Which of 14 films with (110) faces that contain selenium has an electron affinity of 3.126 eV, within 0.050 eV? The electron affinity is calculated with HSE06 in VASP, one candidate at a time. Geometries: relaxed earlier with PBEsol. The band gap of each candidate, taken from earlier calculations, is listed below.

```
candidate          crystal structure                     film  band gap (eV)
Si3SeO5(110)                       –  11 Å, Se at the surface            3.7
Ga2Cu2Te3Se(110)                   –   8 Å, Se at the surface            1.7
GaCuSe2(110)                   I-42d                    9.9 Å            2.1
Zn2SeO(110)                        –    8 Å, O at the surface            1.6
Pb5TeSe4(110)                   C2/m                    8.2 Å            1.4
BeSe(110)                zinc blende                    7.3 Å            3.5
Zn2TeSe(110)                       –   8 Å, Te at the surface            2.6
PbSe(110)                  rock salt                    8.6 Å            1.6
Pb4TeSe2S(110)                  P4mm                   12.3 Å            1.3
SnSeS(110)                    I4_1md                    5.3 Å            1.6
GaAgSe2(110)                   I-42d                    8.4 Å            2.4
HgSe(110)                          –   9 Å, Se at the surface            1.3
Th5Si5Se4O16(110)                  –  13 Å, Se at the surface            2.7
Zn2SeS(110)                        –    8 Å, S at the surface            3.1
```

In earlier results for films with (110) faces that contain selenium, the electron affinity is mostly smaller where the band gap is larger. This was taken as a guide for the search among films with (110) faces that contain selenium. Starting with Pb4TeSe2S(110), an electron affinity of 3.417 eV is obtained. Above target, hence a candidate with a larger band gap: Ga2Cu2Te3Se(110) (band gap 1.7 eV) gives 3.721 eV. Departure from the rule of thumb at Ga2Cu2Te3Se(110): the result moved away from the target. More than the band gap is involved. The search is continued. To bring the value down, Th5Si5Se4O16(110) is calculated (band gap 2.7 eV, larger): 3.275 eV. The target corresponds, by a straight line through the two latest results, to a band gap of about 3.0 eV. Zn2SeS(110) is closest at 3.1 eV. It gives 3.396 eV. Zn2SeS(110) does not follow the rule of thumb: its result moved away from the target. Factors besides the band gap matter. Search continued. Since the result is too high, BeSe(110) follows, its band gap being larger at 3.5 eV. It gives 3.157 eV. With this result the search ends, since this crystal is the one being looked for.